Which of 11 crystals of three elements has a minimum direct gap of 1.230 eV, to within 0.200 eV? We calculate the minimum direct gap for one candidate at a time, using r2SCAN+rVV10 in VASP 6.6.1. Before these calculations, the crystal structures were relaxed with a different method, PBEsol.

For every candidate we already know the mean atomic mass, as shown in the following table.

```
candidate          mean atomic mass (u)
SiCO4 (P2)                           17
PbGeO3 (C2/m)                        66
LuAsO4 (I4_1/amd)                    52
InAg7S4 (C2/m)                       83
TaNbN2 (Imm2)                        75
Cu2IBr (R3m)                         83
LuAlO3 (R3c)                         50
AgBiSe2 (R-3m)                      119
SnSiO4 (P-42_1m)                     35
LaAlO3 (Imma)                        43
Ga2CdTe4 (I-4)                      109
```

For crystals of three elements, earlier results suggest that the minimum direct gap is mostly smaller where the mean atomic mass is higher. This is our guide in choosing the next candidate.

We start with SiCO4, whose minimum direct gap comes out as 7.259 eV. The result is above the target, so the next candidate should have a higher mean atomic mass. We choose Ga2CdTe4, with 109 u, and get 1.615 eV. The last two results define a straight line that reaches the target at a mean atomic mass of about 115 u. AgBiSe2, with 119 u, is the closest of the remaining crystals, and it gives 1.091 eV. This is close enough, so this crystal is our answer after three runs.